Among 9 crystals of space group P-3m1 that contain sulfur, the one with a density of states near the Fermi level of 0.34 states/eV per atom, within 0.03 states/eV per atom, was sought. The density of states near the Fermi level was calculated for one candidate at a time with PBEsol in GPAW. Before the present calculations, all structures had been relaxed using PBE.

Known values of mean atomic mass for the candidates are given in the table.

<table>
<tr><th>candidate</th><th>mean atomic mass (u)</th></tr>
<tr><td>Cs2BaTiS4</td><td>72.4</td></tr>
<tr><td>Cs2BaHfS4</td><td>88.7</td></tr>
<tr><td>VCuS2</td><td>44.7</td></tr>
<tr><td>Y2PTe2S</td><td>82.7</td></tr>
<tr><td>TiCuS2</td><td>43.9</td></tr>
<tr><td>Cd3Te2S</td><td>104.1</td></tr>
<tr><td>Zn3Te2S</td><td>80.6</td></tr>
<tr><td>Cs2BaZrS4</td><td>77.8</td></tr>
<tr><td>Cd3TeS2</td><td>88.2</td></tr>
</table>

In the search, use was made of the tendency, seen in earlier results for crystals of space group P-3m1 that contain sulfur, of a higher mean atomic mass to go mostly with a lower density of states near the Fermi level. A value of 0.64 states/eV per atom was obtained for the first candidate, TiCuS2. Too high a result led to the choice of a crystal with a higher mean atomic mass, namely Cs2BaTiS4 (72.4 u), which yielded 0.89 states/eV per atom. Against the rule of thumb, Cs2BaTiS4 led away from the target. The mean atomic mass is thus not the sole factor, and further candidates were considered. A crystal with a higher mean atomic mass was needed after this high value, and Cs2BaHfS4, at 88.7 u, was calculated, giving 0.79 states/eV per atom. The target having been exceeded, Cd3Te2S was chosen for its higher mean atomic mass of 104.1 u. Its calculation gave 0.31 states/eV per atom. Since the result corresponds to the target of 0.34 states/eV per atom, this crystal was taken as the one sought.